This search looks for the thickness of a film with (11-20) faces at which the work function of TiTaWC3 (P3m1) equals 4.267 eV, with a tolerance of 0.002 eV. The calculations are done with PBEsol in the unnamed plane-wave code. Results can be obtained at 4.6, 6.2, 7.7 and 9.2 Å, but not at intermediate settings.

A first calculation at 6.2 Å yields 4.263 eV. This is too low, and one run does not show which direction to take. A second run at 7.7 Å gives 4.181 eV. As the previous step went in the wrong direction, the next run is made on the other side, at 4.6 Å. It gives 4.267 eV. This meets the tolerance. The search is complete.

Below, the same runs appear in tabular form, earliest first.

```
thickness (Å)  work function (eV)
6.2                         4.263
7.7                         4.181
4.6                         4.267
```